# Finding the biaxial strain in its plane that gives WSe2 (single layer) a set minimum direct gap

Task: find the biaxial strain in its plane at which the minimum direct gap of WSe2 (single layer) reaches 1.41 eV within 0.01 eV, using WC calculations in FLEUR MaX-R8.1. Each structure was first relaxed with r2SCAN. Only the settings -0.5, 0, +0.5 and +1 % are available for runs.

At 0 %: 1.53 eV. Too high, and one run shows no direction, so a second run follows at -0.5 %: 1.59 eV. A linear estimate puts the target at about +1.00 %, so +1 % is next and gives 1.41 eV. This lies within the tolerance. Done after three runs.